Finding a crystal with a chosen shear modulus among crystals of space group Cm that contain nitrogen

I want to find, among 11 crystals of space group Cm that contain nitrogen, one with a shear modulus of 109.09 GPa, within 4.00 GPa. I compute the candidates one after another with PET-MAD-S 1.6 in UPET.

Before starting, I collect the known formation energy of each candidate from earlier calculations in a table.

```
candidate	formation energy (eV/atom)
Ag3Te2C3SN3	0.2965
Hf2Nb3CN4	-1.4045
YSc2AlGaN5	-1.5077
Zr5HfC3N3	-1.4258
Al3B5As4N4	-0.2883
Al6As3P2N	-0.6411
HfTa2Nb4N7	-1.2820
Zr4HfTaNbN7	-1.7071
Ga5AsP2N2	-0.3675
Y3Sc2AlN6	-1.8517
Zr3Hf2TiN6	-1.9424
```

In earlier results for crystals of space group Cm that contain nitrogen, the ones with a higher formation energy have mostly shown a lower shear modulus. This guides which candidate I try next. My first calculation is for Al3B5As4N4. It gives 34.68 GPa. The last value is too low. I continue with YSc2AlGaN5, whose formation energy of −1.5077 eV/atom is lower, and get 103.46 GPa. I estimate with a straight line through the last two results that the target lies at a formation energy of about −1.6075 eV/atom. The nearest remaining candidate, Zr4HfTaNbN7 (−1.7071 eV/atom), gives 104.55 GPa. Since the result falls short of the target, I choose Y3Sc2AlN6, with a lower formation energy of −1.8517 eV/atom. It yields 108.92 GPa. That matches the target of 109.09 GPa within the tolerance, and I stop after four runs.